Target: a formation energy of −2.51 eV/atom, within 0.04 eV/atom, among 10 crystals of space group P321. Candidates are calculated one at a time with PBE+U in VASP 6.6.1.

Candidates, with mean atomic mass as already known:

\begin{tabular}{lr}
\hline
candidate & mean atomic mass (u) \\
\hline
Fe2Ge4Pb3O14 & 54.3 \\
Lu3VAl5O14 & 40.6 \\
LiVCuF6 & 26.2 \\
YCoAgF6 & 41.1 \\
NaFeHgF6 & 43.7 \\
KCaCrF6 & 27.2 \\
La3TiMn5O14 & 41.9 \\
La3HfMn5O14 & 47.6 \\
La3ZrMn5O14 & 43.8 \\
La3Cr5PbO14 & 48.2 \\
\hline
\end{tabular}

The choice relies on earlier results for crystals of space group P321: where the mean atomic mass is higher, the formation energy is mostly higher. The first candidate is La3TiMn5O14, with a formation energy of −2.71 eV/atom. That is too low. Next comes a crystal with a higher mean atomic mass: La3ZrMn5O14, at 43.8 u. It gives −2.75 eV/atom. The result for La3ZrMn5O14 moved away from the target, against the rule of thumb. Mean atomic mass is not all that counts. The search continues. Going to a higher mean atomic mass because the value is too low: La3Cr5PbO14, mean atomic mass 48.2 u, result −2.52 eV/atom. This crystal satisfies the search for −2.51 eV/atom. Total: three runs.